The question here is which pressure brings the density of ZnO (wurtzite) to 5.68 g/cm³ within 0.04 g/cm³. It is answered with PBE calculations in the unnamed plane-wave code. The choice is limited to -2, -1, 0, 0.9, 2.1, 4.5, 9 and 22.5 GPa, because runs were possible only at these settings.

The first run, at 0 GPa, gives 5.48 g/cm³. Up to this point the value was too low. It is known that pressure raises the density, so the search moved to 0.9 GPa and obtained 5.52 g/cm³.

From a straight line through the last two runs, the target should be reached near 4.50 GPa. The run at 4.5 GPa, the nearest available setting, gives 5.66 g/cm³. The result lies close enough to 5.68 g/cm³ to count as a match, and the search stopped here.